Using PBEsol in VASP, I look for the share of Sr replaced by Ba at which Sr3Ca3Hg4 (Amm2) reaches a volume per atom of 33.17 Å³, within 0.10 Å³. I can run calculations only at the following settings: 0, 33.3, 66.7 and 100 %.

Run one, at 100 %: 35.15 Å³.

My first run used the setting at one end of the range, and its result came out too high. That leaves only settings on one side, so I ran 33.3 % next, which gives 33.20 Å³. This result lies within the tolerance of the target, and I stop after two runs.